At which biaxial strain in the (010) plane does the mean nearest-neighbour distance of In3Sn (Cmmm) reach 3.29 Å, give or take 0.01 Å? Calculations with r2SCAN in the unnamed plane-wave code can answer that. The possible settings are -1.5, -0.75, 0, +0.75 and +1.5 %. Runs at other values are not an option.

We start at -1.5 % and get 3.24 Å. With the current value too low, we can use a simple physical fact. Stretching a crystal usually moves its atoms apart. Following this, the search moves to -0.75 % and obtains 3.27 Å. On a straight line through the last two points, the target sits at about -0.25 %. The closest setting available is 0 %, with a result of 3.29 Å. With this result inside the tolerance, the search is complete after three runs.

Here is the full list of runs, set out in the order in which they were made.

```
strain (%)	mean nearest-neighbour distance (Å)
-1.5	3.24
-0.75	3.27
0	3.29
```